### V3Pb (P6_3/mmc): adjusting biaxial strain in the (0001) plane to reach a wanted strain normal to the plane

We want to find the biaxial strain in the (0001) plane at which V3Pb (P6_3/mmc) has a strain normal to the plane of −0.7 %, within 0.1 %. The runs are done with PBEsol, using Quantum ESPRESSO 7.5. We should keep in mind that runs can only be made at the following settings: -1, -0.5, +0.5 and +1 %.

The first run, at +0.5 %, gives −0.4 %.

The value so far is too high. Since a crystal that is stretched in a plane usually gets thinner across it, the next setting should lie on the side this indicates, and so we take +1 %, which gives −0.7 %.

The result is close enough to the target of −0.7 %, and no further runs are needed.